This search runs through 11 crystals of space group I4/mmm that contain selenium one at a time, calculating the density with r2SCAN in the unnamed code, until one gives 7.591 g/cm³ within 0.090 g/cm³.

Candidates, with their mean atomic mass as already known:

```
candidate      mean atomic mass (u)
CdPb2Te2Se                      143
GaSe                             74
Ba2HfSe4                        110
Sr2Fe2Se2OF2                     55
CaSe2                            66
TlCu2Se2                         98
HgPb2Te2Se                      158
La2NiSe4                         93
Ba2Fe2Se2Br2O                    80
SrLi2Ta2Se7                      85
ZnPb2Te2Se                      136
```

Among crystals of space group I4/mmm that contain selenium, a higher mean atomic mass has mostly gone with a higher density in earlier results. The search uses this as a guide.

The search starts with CaSe2, which gives 3.968 g/cm³.

Below target, so the next candidate is HgPb2Te2Se, with a higher mean atomic mass of 158 u. It gives 8.140 g/cm³.

By a linear estimate, the target corresponds to a mean atomic mass of about 146 u. Among the remaining crystals, CdPb2Te2Se at 143 u is closest. It gives 7.507 g/cm³.

The search ends with this crystal.